### Tuning the density of Zn2SnO4 (Pbam) by varying the biaxial strain in the (001) plane

Using VASP with r2SCAN, we search for the biaxial strain in the (001) plane at which the density of Zn2SnO4 (Pbam) equals 6.391 g/cm³ within 0.007 g/cm³. The runs are restricted to -0.5, 0, +0.5 and +1 %, and no other settings can be used.

The first calculation is made at 0 % and gives 6.407 g/cm³.

At this stage the value is too high. We know that stretching a crystal usually lowers its density, so we move to +0.5 % and obtain 6.370 g/cm³.

The search ends without a match. Settings 0 % and +0.5 % are neighbours and their results lie on either side of 6.391 g/cm³, but both miss the tolerance. Of the two, 0 % comes closest with 6.407 g/cm³. Joining the two results with a straight line gives an estimate of about +0.22 % for the target.